Here I determine the biaxial strain in the (001) plane at which CoAuSe2C2 (Pc) reaches a density of 9.019 g/cm³, within 0.010 g/cm³, by calculation with PBE in the unnamed code. Runs are only possible at -1.5, -1, -0.5 and 0 %.

My first calculation is at 0 %, and the result is 8.804 g/cm³. −0.5 % is the next setting I try, because the value is too low and stretching a crystal usually lowers its density. It yields 8.873 g/cm³.

A straight line through the last two runs reaches the target at about −1.56 %. The nearest available setting is −1.5 %, which gives 9.016 g/cm³. This satisfies the tolerance, so no further run is needed.